Calculations with HSE06 in the unnamed code are used to find the share of Au replaced by Ga at which the lattice parameter a of AuSn (NiAs type) equals 4.410 Å to within 0.006 Å. Only the settings 0, 6.25, 12.5 and 25 % were available for the runs.

Starting at 25 %, the calculation gives 4.488 Å. A value that is too high at an end of the range leaves just one direction to go. So the search moves to 6.25 %. This run gives 4.391 Å. A straight line through the last two runs reaches the target at about 9.9 %. The nearest available setting is 12.5 %, and it gives 4.409 Å. Since this result is close enough to the target of 4.410 Å, the search ends.